For SiGe (P-6m2), we are looking for the biaxial strain in the (10-10) plane that gives a mean nearest-neighbour distance of 2.3894 Å within 0.0010 Å. Each run is a MACE-MPA-0 calculation in MACE 0.3.16. We can carry out the calculations at -1.5, -1, -0.5 and 0 %, and at no other settings.

First up is the run at 0 %, which gives 2.3988 Å. Our current value is too high, and stretching a crystal usually moves its atoms apart. That tells us which side to search, so the next setting was -0.5 %, giving 2.3919 Å. Right direction, not far enough yet. Going on to -1.5 %, we get 2.3784 Å. Since the target falls between what we got at -1.5 % and at -0.5 %, the next run is at -1 %, between the two. The result is 2.3850 Å. We have run out of settings to try. -1 % and -0.5 % sit next to each other and their results straddle 2.3894 Å, but neither is close enough. The better of the two is -0.5 %, giving 2.3919 Å. A linear estimate places the target near -0.68 %.